We searched 14 crystals that contain zinc for one with a maximum zone-centre phonon frequency without LO shift of 539 cm⁻¹, within 20 cm⁻¹, calculating the maximum zone-centre phonon frequency without LO shift of each candidate in turn with SevenNet-l3i5+D3(BJ) in SevenNet 0.13.0. The bulk modulus of each candidate was already known from earlier calculations and is listed below.

```
candidate    structure  bulk modulus (GPa)
ZnAlTlO4           R3m                 151
Zn4SiGeO8          I-4                 125
MgZnSe2           P3m1                  54
MgZn3CdO5          R3m                 127
ZnCd3Te2Se2       P3m1                  46
ZnSn5O6             Pm                  33
Cs2ZnCdO3           Pc                  60
MgZnSe2            R3m                  53
Zn3CdHg2S6          Cm                  64
ZnPb2I6           P3m1                  16
Zn2PI              R3m                  41
Zn3In2Te6         P3m1                  39
Zn2Cd5HgSe8       P3m1                  51
ZnGaTlO4           R3m                 148
```

Among crystals that contain zinc, earlier results indicated that the maximum zone-centre phonon frequency without LO shift was mostly higher where the bulk modulus was higher. The search was guided by this.

Zn3In2Te6 was taken first, and its maximum zone-centre phonon frequency without LO shift came out at 188 cm⁻¹.

Because the last result was too low, Zn4SiGeO8, with a higher bulk modulus of 125 GPa, was calculated next and gave 867 cm⁻¹.

The result was above the target, and we moved to a lower bulk modulus with ZnCd3Te2Se2 (46 GPa), which gave 192 cm⁻¹.

With the result too low, we chose Zn3CdHg2S6, whose bulk modulus of 64 GPa was higher. Its calculation gave 315 cm⁻¹.

At this point the search was ended. The results gathered over four runs and the rule behind the search indicated a bulk modulus between 64 GPa and 125 GPa for the wanted crystal, but no candidate that had not yet been tried lay there. The closest value recorded was 315 cm⁻¹, found for Zn3CdHg2S6.